This section determines the biaxial strain in the (010) plane at which the density of Cu4P2O9 (P-1) reaches 4.147 g/cm³, within 0.009 g/cm³. The question is answered by calculations with PBE in the unnamed plane-wave code. Results can be obtained at -1.6, -0.8, 0, +0.8 and +1.6 %, and at no other settings.

At 0 %, the first run produces a value of 4.188 g/cm³. The result so far is too high. The relation that stretching a crystal usually lowers its density determines the side on which the search continues, and the calculation at +0.8 % yields 4.143 g/cm³. This agrees with the target within the tolerance, so no further calculation is required. Interpolation between the runs places the exact value of 4.147 g/cm³ at about +0.729 %.